A prescribed volume per atom for AlInAs2 (P3m1) and the strain along [0001] under uniaxial stress required to reach it

The strain along [0001] under uniaxial stress at which the volume per atom of AlInAs2 (P3m1) attains 25.439 Å³, to within 0.030 Å³, is to be determined. For this purpose, calculations are carried out with PBEsol using VASP. The settings open to calculation are restricted to 0, +1.2, +2.4 and +3.6 %.

The search is begun at +2.4 %, where 25.812 Å³ is obtained.

The value obtained so far is too high. Since stretching a crystal usually gives it more volume, the next run is made at 0 %, which gives 25.457 Å³. The deviation from the target of 25.439 Å³ is within the tolerance, so the search stops here, after two runs in all.